## Mean nearest-neighbour distance of Sc3Al2N5 (C2/m) as a function of thickness of a film with (100) faces

Calculations with PBE in the unnamed code are used to find the thickness of a film with (100) faces at which the mean nearest-neighbour distance of Sc3Al2N5 (C2/m) comes to 2.0382 Å, allowing a deviation of 0.0004 Å. The available settings are restricted to 3.5, 6.9, 10.4 and 13.9 Å, and no intermediate values can be computed.

A first calculation at 13.9 Å yields 2.0390 Å.

The search began at a setting at the edge of the range, where the value proved too high. This leaves settings on a single side, of which 10.4 Å comes next. Its result is 2.0381 Å. It agrees with the target of 2.0382 Å within the tolerance, which concludes the search.